### Screening crystals of space group C222 for a target maximum zone-centre phonon frequency without LO shift

The aim is to find which of 9 crystals of space group C222 has a maximum zone-centre phonon frequency without LO shift of 831.59 cm⁻¹, to within 20.00 cm⁻¹. The maximum zone-centre phonon frequency without LO shift is calculated for one candidate at a time with PBEsol in the unnamed plane-wave code.

The candidates and their volume per atom, taken from earlier calculations, are shown below.

| candidate | volume per atom (Å³) |
|---|---|
| TaNb2Ge6 | 15.850 |
| Ti2MoSi4Ge2 | 14.110 |
| Ge2CO6 | 13.076 |
| NbV2Si6 | 13.152 |
| Ti2VSi4Ge2 | 13.893 |
| Ti2VGe6 | 15.027 |
| Ti2TaSi4Ge2 | 14.506 |
| Nb2VSi6 | 13.796 |
| Ti2NbSi4Ge2 | 14.539 |

Among crystals of space group C222, a larger volume per atom has mostly gone with a lower maximum zone-centre phonon frequency without LO shift in earlier results. The search uses this to pick the next candidate.

The first candidate is Ge2CO6, with a maximum zone-centre phonon frequency without LO shift of 1147.18 cm⁻¹. This is too high, so a crystal with a larger volume per atom is tried next: Ti2TaSi4Ge2, whose volume per atom is 14.506 Å³. It gives 403.10 cm⁻¹. A straight line through the last two results puts the target at a volume per atom of about 13.683 Å³. Of the candidates left, Nb2VSi6 comes nearest (13.796 Å³), and it gives 423.75 cm⁻¹. The result falls short of the target, so a crystal with a smaller volume per atom is needed. NbV2Si6, with 13.152 Å³, gives 434.35 cm⁻¹. Search closed after four runs. On the evidence gathered, the wanted volume per atom should lie between 13.076 Å³ and 13.152 Å³. None of the candidates not yet calculated falls in that window. Of those calculated, Ge2CO6 came nearest, at 1147.18 cm⁻¹.